Which share of Te replaced by Se gives Cd5Te4S (R3m) a lattice parameter c of 17.60 Å? We accept results within 0.05 Å. The calculations use VASP with PBEsol. The available settings are 0, 25, 62.5, 75 and 100 %. Runs at any other setting are not possible.

At 62.5 %, the first run gives 17.95 Å. The value is too high. We do not yet know the direction, so a second run is made at 75 %. The result is 17.84 Å. Still not there. We continue in the same direction to 100 %, which gives 17.61 Å. That is within the tolerance, so the search stops here.

The runs are summed up in the table that follows. They appear in the order in which they were made.

```
share replaced (%),c (Å)
62.5,17.95
75,17.84
100,17.61
```